The task: find the strain along the line at right angles to a shortest lattice vector under uniaxial stress at which ZrS2 (single layer) has a minimum direct gap of 1.44 eV, to within 0.02 eV. We compute with PBEsol in VASP 6.6.1. The set of possible settings consists of 0, +1.2, +2.4 and +4.8 % and nothing in between.

We start at 0 % and obtain 1.62 eV. The run at the extreme setting returns a value above the target. This leaves settings on one side only, and the next candidate there is +2.4 %. It yields 1.45 eV. This matches the target 1.44 eV within the tolerance, so no further run is needed. The search uses two runs.